How the strain along [100] under uniaxial stress was adjusted to set the band gap of BaCaTi2O6 (Imm2)

Our goal was a band gap of 2.520 eV, within 0.004 eV, for BaCaTi2O6 (Imm2). The question was which strain along [100] under uniaxial stress gave this, and we found out by calculation with PBE in Quantum ESPRESSO. We could only run calculations at -3, -2, -1 and 0 %, so we limited the search to these settings.

We began with a run at -3 %, which gave 2.433 eV. We had started at one end of the range, and the result there was already too low. Because no setting lay further out on that side, the search could only continue in the other direction. The next run used -1 % and returned 2.489 eV. From the last two points, a straight line gave about +0.1 % for the target. The nearest available setting was 0 %. It gave 2.522 eV. That was close enough, and the search ended here.